### Search over strain along [100] under uniaxial stress for a target minimum direct gap in ZnBeS2 (P-4m2)

This search looks for the strain along [100] under uniaxial stress that brings the minimum direct gap of ZnBeS2 (P-4m2) to 3.02 eV within 0.01 eV. All runs use PBEsol in GPAW 26.7.0 with local orbitals. Runs are possible at -3.6, -2.4, -1.2 and 0 % only, so the answer has to be one of these settings.

A first run is made at 0 % and gives 3.20 eV.

With the first setting already at the limit of the range and its result too high, every remaining candidate lies on one side. Next in line is −1.2 %, with a result of 3.16 eV.

Since the value moved toward the target without reaching it, the setting is pushed on to −3.6 %. The result is 3.02 eV.

Here the target of 3.02 eV is met within the tolerance, after three runs in total.